# Searching crystals of space group P-6m2 for a target elastic constant C13

The task is to find which of 12 crystals of space group P-6m2 has an elastic constant C13 of 31.4 GPa, within 4.0 GPa. The elastic constant C13 is computed with PET-OMAD-S in UPET 0.3.1, one candidate at a time. From earlier calculations, the volume per atom of each candidate is already known:

| candidate | volume per atom (Å³) |
|---|---|
| Cd3Sn3B2C2 | 17.49 |
| V3MoN4 | 8.74 |
| Ti4HgPbC2 | 14.78 |
| HfTiN2 | 10.34 |
| LuMg6Hf | 22.26 |
| MgCdAsCl | 25.01 |
| InBN2 | 11.48 |
| Ba2Ag2TeC | 26.50 |
| Al3Rh | 15.20 |
| Zn3TlAs2P | 21.06 |
| ZrTiN2 | 10.52 |
| Pd2TeSe | 19.54 |

In earlier results for crystals of space group P-6m2, candidates with a larger volume per atom mostly showed a lower elastic constant C13. That trend guides the selection here.

We start with InBN2. It gives 112.5 GPa. To bring the value down toward the target, we try a larger volume per atom. LuMg6Hf, at 22.26 Å³, gives 18.0 GPa. A straight line through the last two results suggests a volume per atom near 20.73 Å³. Zn3TlAs2P, at 21.06 Å³, is the nearest remaining candidate and yields 45.4 GPa. The search ends without a result. Its guiding rule points to a volume per atom in the range 21.06 Å³ to 22.26 Å³, but the list of untried candidates contains nothing in that range. For reference, the closest value obtained was 18.0 GPa, for LuMg6Hf.